The target is a minimum direct gap of 3.006 eV, with a tolerance of 0.090 eV. There are 11 crystals that contain yttrium to choose from. Each minimum direct gap comes from an rVV10 calculation in VASP.

Below is the mean atomic mass of each candidate, known before the search.

```
candidate         mean atomic mass (u)
YAl3N4 (P-43m)                   28.23
YTlS2 (R-3m)                     89.35
YPbSbI2 (P-6m2)                 134.33
Y2Ge2Te5 (P-3m1)                106.79
Y2Bi2Te3S3 (Pm)                 107.48
KYS2 (R-3m)                      48.03
YPbPI2 (P-6m2)                  116.18
YPbAsI2 (P-6m2)                 124.97
Y2PF3 (Cmmm)                     44.30
YSiTe3 (P-31m)                   99.96
YGe2SbTe5 (P3m1)                110.44
```

Candidates are chosen with one trend in mind. In earlier results for crystals that contain yttrium, those with a higher mean atomic mass mostly show a smaller minimum direct gap.

For YPbAsI2, the first candidate, the minimum direct gap is 0.632 eV. This is too low. So a crystal with a lower mean atomic mass is next: Y2PF3, with 44.30 u. It gives 0.808 eV. The value falls short of the target. The search moves to a lower mean atomic mass. YAl3N4 has 28.23 u and gives 2.956 eV. The search is complete after three runs. This crystal meets the target.